Identifying a crystal with the required bulk modulus among crystals that contain phosphorus

Calculations with PET-MAD-S 1.6 in UPET are carried out on 9 crystals that contain phosphorus, one at a time, to find one with a bulk modulus of 66.50 GPa, within 1.00 GPa. The table below lists the previously calculated volume per atom for each of the candidates.

| candidate | structure | volume per atom (Å³) |
|---|---|---|
| YP | P6_3/mmc | 28.1 |
| TaWMo3P5 | P3m1 | 14.7 |
| AlGa3P4 | P-43m | 20.3 |
| Al3InSb2P2 | Cm | 26.0 |
| AlInAsP | Pmm2 | 24.2 |
| Al2Ga4SbAs3P2 | Cm | 22.9 |
| AlGa4InP6 | P3m1 | 21.2 |
| Ga6AsP4N | P1 | 18.9 |
| In4BiSbP2 | Pm | 30.7 |

Earlier results for crystals that contain phosphorus show that those with a larger volume per atom mostly have a lower bulk modulus. This relation is used to guide the choice of candidates.

Al3InSb2P2 is taken as the first candidate. The calculated bulk modulus is 60.22 GPa. This is too low, so a crystal with a smaller volume per atom is chosen next: AlInAsP, with a volume per atom of 24.2 Å³. It gives 67.15 GPa. With this result the search is complete after two runs. The crystal matches 66.50 GPa within the tolerance.